For In3Pd3Sn2 (R3m), we looked for the pressure at which the density was 8.676 g/cm³, give or take 0.050 g/cm³. We ran PBE in VASP at one setting after another. We restricted ourselves to 0, 2, 4 and 6 GPa, because no calculations could be carried out at any other setting.

The first run, at 0 GPa, gave 8.225 g/cm³. We were too low at this stage. Since pressure raises the density, we moved to 2 GPa, on the side that should correct this. That run gave 8.533 g/cm³.

That step was in the right direction but too short, so we continued to 4 GPa. It gave 8.792 g/cm³. We had run out of settings to try. The two neighbouring settings 2 GPa and 4 GPa bracketed the target of 8.676 g/cm³, yet both missed the tolerance. Of the two, 4 GPa came closer, giving 8.792 g/cm³. A linear estimate between them put the target at roughly 3.1 GPa.